A crystal with a target formation energy among crystals that contain strontium

This section asks which of 14 crystals that contain strontium reaches a formation energy of -1.12 eV/atom, to within 0.10 eV/atom. Candidates are calculated one by one with PBEsol in the unnamed plane-wave code.

The candidates are listed below together with their volume per atom. Each value is taken from earlier calculations.

```
candidate	volume per atom (Å³)
Sr2LaTaO6 (Pmm2)	17.1
SrVPb2 (I4/mmm)	27.9
SrSc2TiO6 (Pmc2_1)	11.6
SrNiS2O (Cmcm)	16.5
SrSc2NbO6 (Pmc2_1)	11.8
BaSrPb2O6 (Imm2)	15.2
SrAl2Ga2 (P-3m1)	23.5
Sr2RuGeO6 (I4/m)	11.5
SrSn2Sb2 (P-3m1)	32.4
BaSrZrPbO6 (Pmmm)	14.8
SrCaTa2O6 (I-42m)	12.6
SrLa (Cmmm)	41.3
Sr3Rh2S7 (I4/mmm)	20.6
SrVAs2 (I4/mmm)	20.9
```

Earlier results for crystals that contain strontium show that those with a larger volume per atom mostly have a higher formation energy. This guides the choice of candidates.

1. Beginning with Sr2LaTaO6, the calculated formation energy is -3.01 eV/atom.
2. Being below the target, this calls for a candidate with a larger volume per atom. SrSn2Sb2, at 32.4 Å³, gives -0.32 eV/atom.
3. Line through the last two results: volume per atom ≈ 27.8 Å³. Nearest candidate left is SrVPb2 at 27.9 Å³. It gives 0.08 eV/atom.
4. The result for SrVPb2 runs against the expected trend. Thus the volume per atom is not the only factor. Since the result is too high, Sr3Rh2S7 is chosen next for its smaller volume per atom of 20.6 Å³. It yields -1.13 eV/atom.

This value is within the tolerance. The search thus ends after four runs with this crystal.